# Picking one of the crystals of four elements by its maximum atomic spin moment

The target was a maximum atomic spin moment of 2.709 μB, within 0.100 μB, and the candidates were 11 crystals of four elements. I calculated them one at a time with BLYP in Quantum ESPRESSO. Before these runs, the structures had already been relaxed with PBEsol.

Values of density of states near the Fermi level for all candidates were available from earlier calculations, as follows:

<table>
<tr><th>candidate</th><th>DOS within 0.2 eV of the Fermi level (states/eV per atom)</th></tr>
<tr><td>Ba2TaRuO6 (Fm-3m)</td><td>0.35</td></tr>
<tr><td>MnMoSeS (P3m1)</td><td>0.76</td></tr>
<tr><td>MnCrSeS (P3m1)</td><td>1.80</td></tr>
<tr><td>MnWSeS (P3m1)</td><td>0.75</td></tr>
<tr><td>MnBiSeS (P3m1)</td><td>0.75</td></tr>
<tr><td>MnFe3NiPt (Pm)</td><td>1.22</td></tr>
<tr><td>FeCoCuPd (Pmmm)</td><td>0.81</td></tr>
<tr><td>Cs2HfTiBr6 (P-3m1)</td><td>0.30</td></tr>
<tr><td>Fe3NiCuPt (Pm)</td><td>0.86</td></tr>
<tr><td>Zr2TiMoN4 (P3m1)</td><td>0.68</td></tr>
<tr><td>YTiAl2O6 (P4/mmm)</td><td>0.19</td></tr>
</table>

Earlier results for crystals of four elements showed that those with a higher density of states near the Fermi level mostly had a larger maximum atomic spin moment, so I used that to guide the choice.

The first candidate was YTiAl2O6, and its maximum atomic spin moment came out as 0.955 μB.

The result fell short, so the next pick was Fe3NiCuPt, which has a higher density of states near the Fermi level (0.86 states/eV per atom). That gave 2.638 μB.

That was within the tolerance of the target, so this crystal was the one I was looking for.